# Biaxial strain in the (010) plane as a control parameter for the mean nearest-neighbour distance of NbInO4 (Cmmm)

The aim here is to find the biaxial strain in the (010) plane at which the mean nearest-neighbour distance of NbInO4 (Cmmm) equals 2.03 Å to within 0.01 Å. The calculations use PET-OMat-S as implemented in UPET. Calculations are available only at 0, +1.2, +2.4 and +3.6 %.

A first calculation at +1.2 % yields 2.05 Å. So far the value is too high. It is known that stretching a crystal usually moves its atoms apart. The next run accordingly used 0 % and obtained 2.03 Å. This lies within the tolerance, and the search ends after two runs.